For ZrWTe2S2 (P-6m2), the aim is to find the biaxial strain in the (0001) plane at which the mean nearest-neighbour distance comes to 2.699 Å within 0.001 Å. Calculations with rVV10, carried out in the unnamed code, settle the matter. The calculations, however, can be carried out only at the settings 0, +0.5, +1 and +1.5 %, and the answer must therefore be sought among these values.

The search opens with a run at 0 %, which gives 2.691 Å. It is known that stretching a crystal usually moves its atoms apart. With the current value too low, this fixes the side on which the search must continue, and the run with +1 % returned 2.698 Å. The value is within the tolerance, so the search stops at this point.